For Si3Ge4Sn (Amm2), the biaxial strain in the (010) plane giving a mean nearest-neighbour distance of 2.4271 Å within 0.0020 Å is located by calculations with PBE in Quantum ESPRESSO 7.5. Runs can be performed at -3, -2, -1 and 0 %, and at no other setting.

A first calculation at 0 % gives 2.4529 Å. It is known that stretching a crystal usually moves its atoms apart. As the value was too high, the search moved to -2 %, and the result was 2.4317 Å.

Moving further in the same direction, the next run at -3 % gives 2.4214 Å, since the last step was not sufficient. The search ends without a match. The settings -3 % and -2 % are adjacent, and their results bracket the target of 2.4271 Å, yet both fall outside the tolerance. The closest result, 2.4317 Å, belongs to -2 %. A straight line between the two results meets the target at approximately -2.4 %.

The following table summarizes every run described in the text, in the sequence in which it was performed.

```
strain (%)  mean nearest-neighbour distance (Å)
0                                        2.4529
-2                                       2.4317
-3                                       2.4214
```